Among 14 crystals that contain tin, a crystal is sought with an effective hole mass of 1.076 mₑ, within a tolerance of 0.060 mₑ. The effective hole mass of each candidate is calculated in turn with SCAN, using VASP.

The table below lists the minimum direct gap of each candidate, taken from earlier calculations.

| candidate | minimum direct gap (eV) |
|---|---|
| SnO2 (rutile) | 1.66 |
| Ge3SnTe4 (Cm) | 0.38 |
| ThPdSn (half-Heusler) | 0.74 |
| HfSnO4 (P-4m2) | 2.76 |
| Ba3SnO4 (Amm2) | 2.70 |
| BaZr2SnO6 (Amm2) | 3.85 |
| ScTaSn2O6 (Fm-3m) | 2.20 |
| ScAuSn (half-Heusler) | 1.56 |
| TiGeSn2Se4S4 (C2) | 1.29 |
| Si5Sn (I-4m2) | 0.49 |
| ZrSnO3 (cubic perovskite) | 2.08 |
| Ca3SnSe4 (Pmmm) | 1.57 |
| SnO2 (P4_2/nmc) | 1.73 |
| HfSi2SnO8 (Cmmm) | 3.62 |

Previous results for crystals that contain tin indicate that the effective hole mass is mostly larger where the minimum direct gap is larger. This relation informs the selection.

The first candidate is Ge3SnTe4, for which the effective hole mass comes out as 0.073 mₑ.

This result is too low, so a crystal with a larger minimum direct gap is taken next: SnO2 (P4_2/nmc), with a minimum direct gap of 1.73 eV. It gives 1.058 mₑ.

This crystal is therefore the one sought, and the search ends.